### Selection of a crystal with a target minimum direct gap from sheets that contain tin

Among 9 sheets that contain tin, the one with a minimum direct gap of 0.81 eV, within 0.07 eV, was sought. The minimum direct gap was calculated for one candidate at a time with r2SCAN+D3(BJ) in the unnamed plane-wave code. The following table gives the mean nearest-neighbour distance of the candidates, taken from earlier calculations.

```
candidate             form  mean nearest-neighbour distance (Å)
HfSn3S8           3 layers                               2.5621
Sn3Se5S           4 layers                               2.6637
Sn2SeS3           4 layers                               2.5917
TiSn3SeS7     single layer                               2.4991
Zr2TiSnN4Cl4      3 layers                               2.1986
ZnSnSe2           2 layers                               2.5463
SnF4              2 layers                               1.9423
Sn4Se5S3      single layer                               2.6326
MgSn2O3       single layer                               2.0930
```

Earlier results for sheets that contain tin show that those with a larger mean nearest-neighbour distance mostly have a smaller minimum direct gap. This relation was used to guide the choice of candidates. For Zr2TiSnN4Cl4, the first candidate, the calculation gave 1.73 eV. This result is too high, so a candidate with a larger mean nearest-neighbour distance was taken next: TiSn3SeS7, with a mean nearest-neighbour distance of 2.4991 Å. It gave 0.82 eV. The search was accordingly concluded, this crystal being the one that was looked for.